## Search for the shear strain between [110] and [001] that gives AlP (zinc blende) the wanted mean nearest-neighbour distance

At which shear strain between [110] and [001] does the mean nearest-neighbour distance of AlP (zinc blende) reach 2.3705 Å, within 0.0010 Å? This was determined with PET-OMat-S calculations in UPET. At 0, +1.5, +3 and +4.5 %, and at no other setting, runs could be performed.

The first run, at 0 %, gives 2.3851 Å.

Here the opening run sat at a limit of the range and came out too high. The search therefore turns to the remaining side, where +1.5 % gives 2.3776 Å.

The linear estimate based on the last two runs is about +2.9 %. Running at the nearest available setting, +3 %, yields 2.3705 Å.

This lies within the tolerance, so the search ends here.